**Finding the pressure that gives Mg (hcp) the wanted volume per atom**

At what pressure does the volume per atom of Mg (hcp) come to 22.0 Å³ (within 0.2 Å³)? To find out, we ran MEAM calculations in LAMMPS. The available settings are 0, 2, 4 and 8 GPa, and no others can be run.

We start at 4 GPa and get 21.2 Å³. Given that pressure lowers the volume per atom, and with the last value too low, the search moves on to 0 GPa. That run gives 23.2 Å³. A linear estimate from the last two runs gives about 2.4 GPa. The nearest setting we can use is 2 GPa, and it gives 22.1 Å³. That lands within the tolerance, so we are done after three runs.